## Finding a target formation energy within crystals that contain indium

Which of 11 crystals that contain indium has a formation energy of -1.39 eV/atom, within 0.05 eV/atom? The formation energy is calculated for one candidate at a time with PBE+D3(BJ) in VASP 6.6.1. The mean atomic mass of each candidate is already known and is listed below.

```json
[
  {"candidate": "InCuP2O6", "structure": "C2", "mean atomic mass (u)": 33.63},
  {"candidate": "In6TeSe4S", "structure": "Cm", "mean atomic mass (u)": 97.04},
  {"candidate": "AlIn3N4", "structure": "P-6m2", "mean atomic mass (u)": 53.43},
  {"candidate": "GaIn5Te3Se3", "structure": "Cm", "mean atomic mass (u)": 105.29},
  {"candidate": "InAsS4", "structure": "P2/m", "mean atomic mass (u)": 53.00},
  {"candidate": "InBi2SbSe6", "structure": "Cm", "mean atomic mass (u)": 112.84},
  {"candidate": "AlGa2InS6", "structure": "R3", "mean atomic mass (u)": 47.36},
  {"candidate": "InTeCl", "structure": "P6_3mc", "mean atomic mass (u)": 92.62},
  {"candidate": "InAuP2O6", "structure": "C2", "mean atomic mass (u)": 46.97},
  {"candidate": "AlIn2Te2S2", "structure": "P3m1", "mean atomic mass (u)": 82.28},
  {"candidate": "InTe", "structure": "P6_3/mmc", "mean atomic mass (u)": 121.21}
]
```

Earlier results for crystals that contain indium show a tendency for the formation energy to be higher when the mean atomic mass is higher. This is used to guide the selection.

A first calculation for InCuP2O6 yields -1.50 eV/atom. Because this is too low, the search moves to InAuP2O6, a crystal with a higher mean atomic mass of 46.97 u. Its result is -1.40 eV/atom. No further crystals need to be examined, since this one meets the target within the tolerance.